We have 8 crystals of space group P1 to choose from. We want one with a volume per atom of 11.01 Å³, give or take 0.60 Å³. Each candidate is calculated in turn with PBEsol in Quantum ESPRESSO 7.5.

We do not need to calculate the mean atomic mass. It is known for all candidates:

| candidate | mean atomic mass (u) |
|---|---|
| Sc2GeTe2Se2 | 82.2 |
| Si2GeN4 | 26.4 |
| Mg4Si2GeSnN8 | 28.5 |
| TeSe5 | 87.1 |
| AlGa6InO12 | 37.6 |
| SnO2 | 50.2 |
| Si2GeSnO8 | 31.3 |
| In8SbAs4PN2 | 87.4 |

We can lean on earlier results for crystals of space group P1. In those, crystals with a higher mean atomic mass mostly had a larger volume per atom. The choice follows this trend. We start with SnO2. The result is 26.83 Å³. We are above the target. So we look for a lower mean atomic mass. Si2GeN4, at 26.4 u, gives 11.14 Å³. The search is over after two runs: this crystal is the one we were looking for.